Which of these 12 films that contain gallium reaches an electron affinity of 3.386 eV, to within 0.050 eV? Candidates were calculated one by one, HSE06 in VASP. Structures were not relaxed at this level but taken from a PBE relaxation. The table lists the band gap for each candidate, from previous calculations.

```
candidate         crystal structure    film  band gap (eV)
Ga3Sb2P(100)                  I-4m2   8.5 Å          1.029
GaInS3(11-20)                   R3c  12.9 Å          2.455
GaInSbAs(11-20)                P3m1   8.7 Å          1.541
AlGa2SbAs2(010)                  Cm   4.2 Å          2.237
GaSb(10-10)                wurtzite  15.2 Å          1.039
Ga3SbAs2(11-20)                P3m1   8.4 Å          1.489
AlGa2B2P5(11-20)                R3m   7.2 Å          1.662
ScGaN2(11-20)                  P3m1  10.2 Å          2.900
Ga3As2P(010)                   Imm2  18.0 Å          1.702
GaInSb2(11-20)                  R3m   9.1 Å          1.196
GaP(110)                zinc blende   5.8 Å          1.121
AlGaInAs3(100)                 Imm2   8.3 Å          1.710
```

Earlier results for films that contain gallium show that those with a larger band gap mostly have a smaller electron affinity. That guides the choice here.

1. The first run, for Ga3SbAs2(11-20), gives 3.723 eV.
2. That is above target. Next is AlGaInAs3(100), with a larger band gap of 1.710 eV. Result: 3.706 eV.
3. The result is too high. AlGa2SbAs2(010), whose band gap is 2.237 eV and so larger, gives 3.411 eV.

This crystal meets the target within the tolerance. Total: three runs.